## Dependence of the uniaxial stress of Si3Ge2Sn3C4 (P3m1) on strain along [1-100] under uniaxial stress

We sought the strain along [1-100] under uniaxial stress at which the uniaxial stress of Si3Ge2Sn3C4 (P3m1) reaches 0.630 GPa, within 0.100 GPa, using rev-vdW-DF2 calculations in VASP. The accessible settings are restricted to -1, -0.5, +0.5 and +1 %.

The starting point was +1 %, which gave 1.425 GPa. So far the result is too high. It is known that more stretching needs more tensile stress. The search therefore moves to +0.5 %. There the value is 0.668 GPa. This lies within the tolerance of the target value. No further runs are needed.